**Finding the biaxial strain in the (001) plane that gives AgHgSI (Pmma) a chosen minimum direct gap**

Calculations with r2SCAN in VASP are used to find the biaxial strain in the (001) plane at which AgHgSI (Pmma) has a minimum direct gap of 1.68 eV. A deviation of up to 0.01 eV is accepted. Runs can only be done at 0, +0.8, +1.6 and +2.4 %.

Starting at 0 %, the calculation gives 1.64 eV. An end setting was tried first, and the value it gave lies below the target. The remaining candidates are therefore all on one side. +0.8 % is next and yields 1.68 eV. This result is close enough to the target, so no further run is needed.